Problem: at which isotropic strain does the shortest interatomic distance of VN (P-6m2) reach 2.074 Å, within 0.002 Å? Calculations with PBEsol in the unnamed plane-wave code answer this. Runs can be carried out at -5.25, -0.54, 0, +1.29 and +1.79 % and at no other setting.

First run: 0 %, result 2.041 Å. The last result is too low, and stretching the lattice lengthens the bonds. Accordingly, +1.29 % is tried next. It yields 2.068 Å. A line through the last two points meets the target at about +1.58 %. The run at +1.79 %, the nearest setting, yields 2.078 Å. Between +1.29 % and +1.79 % there is no further setting, and the target 2.074 Å falls between their results. Neither is within the tolerance. The best available setting is +1.79 %, which gives 2.078 Å. Interpolating linearly gives an estimate of about +1.59 %.

The runs described above are listed below in the order in which they were made.

\begin{tabular}{lr}
\hline
strain (\%) & shortest distance (Å) \\
\hline
0 & 2.041 \\
1.29 & 2.068 \\
1.79 & 2.078 \\
\hline
\end{tabular}